The question was which of 12 crystals of four elements would give a band gap of 0.9 eV, with a tolerance of 0.1 eV. Candidates were calculated one after the other with PBEsol in Quantum ESPRESSO 7.5.

The table below gives the mean nearest-neighbour distance for each candidate, taken from calculations made earlier.

| candidate | structure | mean nearest-neighbour distance (Å) |
|---|---|---|
| Al6CoCu2Ag | P3m1 | 2.4190 |
| Cs2PNO6 | Pm | 1.6983 |
| Ag2HgSiTe4 | I-42m | 2.6338 |
| Sr2NbAlO6 | Fm-3m | 2.0819 |
| ZnBePbSe3 | P3m1 | 2.4150 |
| VCd2BO6 | R3 | 1.6791 |
| AlGa3In4N8 | P-4 | 1.9916 |
| HfCd2SiO6 | Cm | 1.9533 |
| Fe3Ir6Si2Ge | P-3m1 | 2.4981 |
| YGa3Cu4O8 | C2/m | 1.8847 |
| TiAl4Ag2Mo | P4/mmm | 2.6983 |
| AlInBN3 | P2_1 | 1.7313 |

Previous results for crystals of four elements pointed to a smaller band gap in those with a larger mean nearest-neighbour distance, and this served as the guide for the search.

We started with AlGa3In4N8, which gave 0.6 eV. The result was below the target, and we moved to a smaller mean nearest-neighbour distance with YGa3Cu4O8 (1.8847 Å), which gave 0.9 eV. This was the crystal in question, found after two runs.